# Finding the biaxial strain in the (100) plane that gives Zr2Hf3C4N (Cm) a chosen volume per atom

At which biaxial strain in the (100) plane does the volume per atom of Zr2Hf3C4N (Cm) come to 12.60 Å³, within 0.03 Å³? Calculations with PET-OMat-S in UPET answer this. Runs are available only at the following settings: -3, -2, -1 and 0 %.

At −2 %, the starting point, the result is 12.22 Å³.

Going to 0 % is the natural next step, because the value is too low and stretching a crystal usually gives it more volume. The run at 0 % gives 12.58 Å³.

That is within the tolerance, so the search ends here.